A target volume per atom among crystals with the rock-salt structure

This search runs through 12 crystals with the rock-salt structure one by one. It stops at a volume per atom of 8.768 Å³, within 1.000 Å³. All calculations use PBE+D4 in CP2K. Below, each candidate appears with its known mean atomic mass.

| candidate | mean atomic mass (u) |
|---|---|
| CdSe | 95.7 |
| SiC | 20.0 |
| AgBr | 93.9 |
| CsH | 67.0 |
| LaS | 85.5 |
| AlN | 20.5 |
| BaSe | 108.2 |
| LaBi | 173.9 |
| AuSe | 138.0 |
| AgCl | 71.7 |
| CdTe | 120.0 |
| AgF | 63.4 |

For crystals with the rock-salt structure, mean atomic mass and volume per atom tend to rise together. Earlier results show a higher mean atomic mass mostly paired with a larger volume per atom. This steers the choice.

CdTe is calculated first. It gives 27.797 Å³. The result is too high. Next is AlN, with a lower mean atomic mass (20.5 u). It gives 8.174 Å³. The result matches 8.768 Å³. This crystal is the answer.